## Matching a wanted density of states near the Fermi level within a set of crystals that contain caesium

The task is to find a crystal with a density of states near the Fermi level of 1.13 states/eV per atom, within 0.03 states/eV per atom. There are 8 crystals that contain caesium to choose from. We calculate them one by one with LDA in VASP 6.6.1. The crystal structures were relaxed beforehand with PBEsol.

We start from the mean atomic mass, which is known for all candidates:

| candidate | structure | mean atomic mass (u) |
|---|---|---|
| CsCuBrCl2 | Cmcm | 69 |
| CsBa | C2/m | 135 |
| CsVCuN2 | P-4m2 | 55 |
| CsMnP | P4/nmm | 73 |
| CsVSb | P4/nmm | 102 |
| CsLaSi4 | Pmmm | 64 |
| CsHfSb | P4/nmm | 144 |
| CsFeSb | P4/nmm | 104 |

For crystals that contain caesium, earlier results link mean atomic mass and density of states near the Fermi level. Where the mean atomic mass is higher, the density of states near the Fermi level is mostly higher too. This helps us pick candidates. Our first choice is CsBa. The calculated density of states near the Fermi level is 1.45 states/eV per atom. This lies above the target. So we move to a lower mean atomic mass. CsVSb has 102 u and gives 1.13 states/eV per atom. This crystal meets the target of 1.13 states/eV per atom. The search ends after two runs.